Among 9 crystals that contain silicon, we seek one with a maximum zone-centre phonon frequency without LO shift of 421.9 cm⁻¹ (within 20.0 cm⁻¹). Candidates are calculated singly, with PET-OMAD-S in UPET, until one meets this.

For each candidate we already know the mean atomic mass, as listed below.

```
candidate      structure  mean atomic mass (u)
MoSiGe            Pmc2_1                 65.55
Si14GePb           P-42m                 42.06
Si7Sn               Pmm2                 39.41
Cu2SiO3           Cmc2_1                 33.86
Si3GeO8             Pmmm                 23.74
RuMoSi      half-Heusler                 75.03
Si4Ge5Sn2C            Cm                 60.41
SrMg2Si2           P-3m1                 38.48
HfSi                Cmmm                103.29
```

The choice is guided by earlier results for crystals that contain silicon, in which those with a higher mean atomic mass mostly have a lower maximum zone-centre phonon frequency without LO shift.

We start with Si3GeO8. Its maximum zone-centre phonon frequency without LO shift is 902.2 cm⁻¹.

The result is above the target. We therefore move to a higher mean atomic mass and take MoSiGe (65.55 u), which gives 426.3 cm⁻¹.

The result fits the target, so this is the crystal in question. In all, two runs were made.